I wanted to know at which biaxial strain in the (001) plane the band gap of AlIn5P6 (Pm) would come to 0.743 eV, within 0.004 eV. This was worked out with PBE calculations in GPAW. We were able to run the calculations at -0.5, 0, +0.5 and +1 % and at no other settings.

The first run, at 0 %, gave 0.765 eV. The value was above the target. Since one run could not show the direction, a second run was made at −0.5 %, which gave 0.786 eV. A linear estimate based on the last two runs gave about +0.52 %. The run at the nearest available setting, +0.5 %, gave 0.741 eV. This met the target of 0.743 eV within the tolerance, so the search was complete.